# Data on GaB3P2N2 (Pmm2): minimum direct gap versus pressure

At which pressure does the minimum direct gap of GaB3P2N2 (Pmm2) come to 0.737 eV, within 0.030 eV? The question was answered with optB86b-vdW calculations carried out in VASP. The crystal structures used here had been relaxed beforehand with rVV10. Runs are available at 0, 2, 4 and 8 GPa and at no other settings, which means the setting in question can only be one of these.

The first run, at 0 GPa, gives 1.448 eV. The first run sat at one end of the available settings, and its value came out too high. That left settings on one side only, so the search moved to 2 GPa, which gave 1.244 eV. Drawing a straight line through the two most recent points puts the target at roughly 7.0 GPa, and the run at 8 GPa, the nearest available setting, yields 0.757 eV. That is close enough to 0.737 eV to fall within the tolerance, and no further runs were needed.